### Tuning the density of BaPd2 (cubic Laves) by biaxial strain in the (001) plane

For BaPd2 (cubic Laves), the biaxial strain in the (001) plane that gives a density of 8.944 g/cm³, within 0.005 g/cm³, is sought with PET-MAD-S 1.6 calculations in UPET 0.3.1. The search is limited to runs at 0, +0.8, +1.6 and +2.4 %.

At +0.8 %, the result is 9.034 g/cm³. It is known that stretching a crystal usually lowers its density. With the current value too high, the next setting is +1.6 %, giving 8.992 g/cm³.

On a straight line through the last two points, the target lies at about +2.51 %. A run at the nearest setting, +2.4 %, gives 8.946 g/cm³. That meets the target of 8.944 g/cm³ within tolerance. The search stops here, after three runs.